**The biaxial strain in the (001) plane required for a target mean nearest-neighbour distance in HfWO4 (Pc)**

To locate the biaxial strain in the (001) plane that brings the mean nearest-neighbour distance of HfWO4 (Pc) to 2.055 Å (tolerance 0.001 Å), we carried out a series of PBE calculations with VASP 6.6.1. Calculations are available only at the following settings: -0.5, 0, +0.5 and +1 %.

At 0 %, the calculation gives 2.059 Å. Because stretching a crystal usually moves its atoms apart, a value that is too high indicates on which side the target lies. The next run was therefore made at -0.5 % and yielded 2.055 Å. This agrees with the target of 2.055 Å within the tolerance, and the search ends after two runs.